We want to find the biaxial strain in the (0001) plane at which Zn2GaIn3O8 (R-3m) has an in-plane stress of 6.23 GPa, to within 0.70 GPa, using PBEsol calculations in Quantum ESPRESSO. Calculations are available only at the following settings: -2.4, -1.2, +1.2 and +2.4 %.

We begin at +1.2 % and obtain 3.35 GPa. The value so far is too low. Since more stretching needs more tensile stress, the next setting to try is +2.4 %, which gives 6.26 GPa. The result lies within the tolerance of the target value, so no further runs are needed.